This section asks one question. What shear strain between [001] and [100] gives NiMo (Pmma) a maximum zone-centre phonon frequency without LO shift of 258.40 cm⁻¹, within 1.00 cm⁻¹? Runs with HSE06 in the unnamed code settle it. We can compute results at 0, +2.25, +4.5 and +6.75 %, and at no other setting.

The first run, at 0 %, gives 253.45 cm⁻¹. The search started from an extreme setting. That run gave a value that was too low. All remaining settings therefore lie on one side. The next choice was +2.25 %, which gave 258.80 cm⁻¹. This is close enough to the target of 258.40 cm⁻¹. The search stops here.